# Choice of share of P replaced by S for a target lattice parameter b of TaWMo2P4 (Amm2)

Runs with r2SCAN in VASP determine at which share of P replaced by S the lattice parameter b of TaWMo2P4 (Amm2) comes to 6.4356 Å, within 0.0010 Å. Calculations are available only at 0, 8.33, 12.5 and 25 %.

Starting at 12.5 %, the result is 6.4284 Å. Since the value is too low and one point gives no direction, 8.33 % is tried next, giving 6.4324 Å. Continuing in the same direction, a run at 0 % gives 6.4375 Å. The target of 6.4356 Å lies between the results for 0 % and 8.33 %, which are neighbouring settings, yet neither result is within tolerance. The search ends without a match. The nearest result, 6.4375 Å, comes from 0 %. Linear interpolation places the target at about 3.1 %.